This search runs through 11 crystals of three elements, one calculation at a time, until one has a minimum direct gap of 1.006 eV, within 0.100 eV. All calculations use GLLB-SC in GPAW. Before these calculations, each structure was relaxed with another method, PBE+D3(BJ).

We already know the mean atomic mass of all candidates. The table lists it.

| candidate | mean atomic mass (u) |
|---|---|
| Bi4Te3Se3 (P2/m) | 146 |
| Mg2ZnCl6 (C2/m) | 36 |
| MoSeS (P-3m1) | 69 |
| Mo4Se7S (Cm) | 81 |
| HfSeS (P2/m) | 97 |
| HfSn2Se6 (C2/m) | 99 |
| HfAsI (P3m1) | 127 |
| Sn2SeS3 (Cm) | 69 |
| Sn2Se3S (Pm) | 84 |
| Al2SeS (P-6m2) | 41 |
| MgZnO2 (Pmma) | 30 |

In earlier results for crystals of three elements, the mean atomic mass and the minimum direct gap have mostly moved in opposite directions, so that a higher mean atomic mass meant a smaller minimum direct gap. The search follows this trend. For MgZnO2, tried first, the minimum direct gap is 4.351 eV. The result is above the target. Turning to a crystal with a higher mean atomic mass, we pick HfSn2Se6 (99 u) and get 0.946 eV. The value now falls within the accepted range around the target, so this is the crystal the search was after.